Which of these 8 crystals of the ReO3 type has an elastic constant C44 of 15 GPa, to within 2 GPa? To find out, we calculate the elastic constant C44 for one candidate at a time, using PBE in GPAW 26.7.0. The following table gives one value per candidate: its mean nearest-neighbour distance, as found in earlier calculations.

```
candidate  mean nearest-neighbour distance (Å)
YF3                                       2.18
YBr3                                      2.79
YH3                                       2.12
AlF3                                      1.83
ScF3                                      2.03
WO3                                       1.91
InF3                                      2.09
YCl3                                      2.64
```

Earlier results for crystals of the ReO3 type show that those with a larger mean nearest-neighbour distance mostly have a lower elastic constant C44. We can use this to guide our choice among the candidates.

The first candidate is YH3. Its elastic constant C44 comes out as 5 GPa.

Too low, so next comes ScF3 with a smaller mean nearest-neighbour distance of 2.03 Å, giving 20 GPa.

Joining the last two results with a straight line points to a mean nearest-neighbour distance near 2.06 Å. We choose InF3, whose mean nearest-neighbour distance of 2.09 Å is closest, and get 14 GPa.

We can stop here: this crystal meets the target of 15 GPa.